Problem: at which biaxial strain in the (0001) plane does the mean nearest-neighbour distance of NaAgCl2 (P-3m1) reach 2.7808 Å, within 0.0008 Å? Calculations with PET-MAD-S 1.6 in UPET 0.3.1 answer this. At settings other than -2.25, -1.5, -0.75 and 0 %, no runs are possible.

To begin, 0 % is tried, giving 2.7901 Å. The value so far is too high. Since stretching a crystal usually moves its atoms apart, the next setting is −1.5 %, which gives 2.7803 Å. The search therefore ends here, after two runs, with a result close enough to 2.7808 Å.